A target effective hole mass among crystals of space group Cm

We look among 11 crystals of space group Cm for one whose effective hole mass is 0.704 mₑ, to within 0.060 mₑ. Each candidate is calculated separately with PBE in GPAW. Before these calculations, the structures had been relaxed with PBEsol. The table lists the minimum direct gap of every candidate, taken from earlier calculations.

```
candidate    minimum direct gap (eV)
AlIn3O6                          1.3
Al3Ga2InAs6                      0.9
Ga5InAs2P4                       0.9
ZnCd3HgS5                        0.8
Si3PbC4                          1.6
AlGaInAs3                        0.6
Cd6SeS5                          1.0
AlGaB2N4                         4.0
Bi3SbTe3S3                       0.7
ScAl3O6                          4.4
Ge3PbS4                          1.1
```

For crystals of space group Cm, earlier results point one way: a larger minimum direct gap mostly comes with a larger effective hole mass. The choice of candidate follows this.

1. We start with Al3Ga2InAs6, which gives 0.138 mₑ.
2. Too low, so we go to a larger minimum direct gap: Si3PbC4 (1.6 eV), which gives 0.618 mₑ.
3. Too low. So next a crystal with a larger minimum direct gap: AlGaB2N4, whose minimum direct gap is 4.0 eV. It gives 0.691 mₑ.

That settles it. This crystal is the one looked for.